**Hg2ICl (I4mm): choosing the strain along [110] under uniaxial stress to reach a target volume per atom**

Using SevenNet-0+D3(BJ) in SevenNet, we look for the strain along [110] under uniaxial stress at which the volume per atom of Hg2ICl (I4mm) equals 32.028 Å³ to within 0.050 Å³. Keep in mind that calculations can be run only at 0, +1, +2 and +3 %, so the answer has to be one of these settings.

The first run, at +2 %, gives 31.912 Å³. The result so far is too low, and stretching a crystal usually gives it more volume. On that basis the search continues with +3 %, which returns 32.168 Å³. Neither +2 % nor +3 % gives a result within the tolerance, although the target of 32.028 Å³ lies between them and they are adjacent among the available settings. The closer of the two is +2 %, with 31.912 Å³. Drawing a straight line between their results gives an estimate of about +2.5 % for the target.